Here I looked for the biaxial strain in the (010) plane that gives MgSiN2 (Pna2_1) a minimum direct gap of 4.31 eV, allowing a deviation of 0.02 eV. All runs used PBEsol in the unnamed plane-wave code. Keep in mind that we can only run the calculations at -1.2, 0, +1.2 and +2.4 %, so the answer has to be one of those settings.

Starting at 0 %, the value is 4.46 eV.

The value is too high, but a single run cannot show which way the setting should change. A second run at +2.4 % gives 4.12 eV.

A linear estimate from the last two runs suggests +1.1 %. I ran the nearest available setting, +1.2 %, and got 4.30 eV.

Since this is within the tolerance, the search is finished, with three runs in total.